### Which of the crystals that contain sodium meets the minimum direct gap requirement

Out of 12 crystals that contain sodium, one with a minimum direct gap of 2.0 eV is wanted, within 0.1 eV. The minimum direct gap of each candidate is calculated separately, with LDA in VASP.

From earlier calculations, the formation energy is already known for each candidate. The values are as follows.

| candidate | formation energy (eV/atom) |
|---|---|
| NaAu3S2 (Fd-3m) | -0.234 |
| NaLaZr2O6 (Cm) | -3.535 |
| NaLiTaVO6 (R3) | -2.780 |
| NaBrF (I4/mmm) | -1.947 |
| NaLaSn2O6 (Pmm2) | -2.459 |
| KNa5S6 (Amm2) | -0.937 |
| Ba3NaBiO6 (R-3c) | -2.412 |
| Na2TaNbO6 (R3) | -2.938 |
| NaLi2As (Heusler) | -0.652 |
| NaNbBi2O6 (P4mm) | -2.001 |
| NaLaZr2O6 (Fm-3m) | -3.422 |
| NaTi2BiO6 (P4mm) | -2.789 |

Since earlier results for crystals that contain sodium mostly pair a higher formation energy with a smaller minimum direct gap, the formation energy of each candidate serves as a guide to its minimum direct gap.

The search begins with NaNbBi2O6. Its minimum direct gap is 1.2 eV. The result is below the target. We therefore move to a crystal with a lower formation energy, namely Na2TaNbO6 (-2.938 eV/atom), which gives 2.7 eV. A straight line through the last two results puts the target at a formation energy of about -2.501 eV/atom. Of the candidates left, NaLaSn2O6 comes nearest, at -2.459 eV/atom, and it gives 2.4 eV. This is too high, so the next candidate has a higher formation energy: Ba3NaBiO6, whose formation energy is -2.412 eV/atom. It gives 2.2 eV. Summary of the search: no match was found. The formation energy of the wanted crystal is expected to lie between -2.412 eV/atom and -2.001 eV/atom, based on the values obtained so far and the selection rule. The untried candidates all fall outside this range. The closest computed value is 2.2 eV, for Ba3NaBiO6.